This search looks for the strain along [001] under uniaxial stress that brings the minimum direct gap of Si2GeN4 (P2_1/m) to 3.62 eV within 0.01 eV. All runs use PBE in VASP 6.6.1. We can run the calculations at -0.5, 0, +0.5 and +1 %, and at no other settings.

At -0.5 %, the first result is 3.66 eV.

Starting from an end setting gave a result that is too high. The search therefore proceeds in the one direction left open, to 0 %, where the result is 3.62 eV. The search is complete after two runs, since the value meets the tolerance.